### Finding the biaxial strain in the (001) plane that gives ScNbPb2O6 (Amm2) a chosen density

I tried to determine the biaxial strain in the (001) plane at which ScNbPb2O6 (Amm2) reaches a density of 7.904 g/cm³, allowing a deviation of 0.007 g/cm³. All runs were done with PBEsol in Quantum ESPRESSO. My calculations are limited to the settings -1.5, -1, -0.5 and 0 %.

For a starting point I chose 0 %. This gave 7.856 g/cm³.
The value so far was too low. Since stretching a crystal usually lowers its density, I moved to -0.5 %, which gave 7.903 g/cm³.
Because this result is within the tolerance of the target, I did not need any further runs.